The aim is to identify the pressure for which B4As2PN (Pmm2) exhibits a density of 3.86 g/cm³ within 0.03 g/cm³. The calculations employ PBE+D3(BJ) as implemented in VASP 6.6.1. Runs could be performed exclusively at 0, 1.5, 3, 4.5 and 6 GPa, and no intermediate settings were considered.

We begin at 0 GPa, which gives 3.34 g/cm³.

The value obtained so far is too low. Since pressure raises the density, the next run used 3 GPa, which gave 3.69 g/cm³.

A linear estimate from the last two runs gives about 4.5 GPa. The nearest setting that can be used is 4.5 GPa, yielding 3.79 g/cm³.

A linear estimate based on the last two runs places the target near 5.5 GPa. The closest available setting is 6 GPa, which yields 3.88 g/cm³.

With this result inside the tolerance, the search is complete after four runs in total.